AlRu (CsCl type): the shear strain between [001] and [110] needed for a wanted mean nearest-neighbour distance

Using OFR2 in VASP, I look for the shear strain between [001] and [110] at which AlRu (CsCl type) reaches a mean nearest-neighbour distance of 2.558 Å, within 0.003 Å. The settings I can compute are limited to 0, +1.5, +3 and +4.5 %.

Starting at 0 %, I get 2.578 Å. My first run used the setting at one end of the range, and its result came out too high. That leaves only settings on one side, so I ran +1.5 % next, which gives 2.559 Å. The search ends at +1.5 %, which gives 2.559 Å, within the tolerance. It took two runs.